At which biaxial strain in the (001) plane does the density of Al4NiCu2Pt (Pmmm) come to 7.75 g/cm³, within 0.01 g/cm³? I settle this with r2SCAN calculations in VASP 6.6.1. The protocol allows runs at -2, -1, 0, +1 and +2 % and at no other settings.

Run 1 is at -1 %. It gives 7.84 g/cm³. The result so far is too high. Since stretching a crystal usually lowers its density, I move to +1 %, which gives 7.76 g/cm³. This is within the tolerance, so I stop here.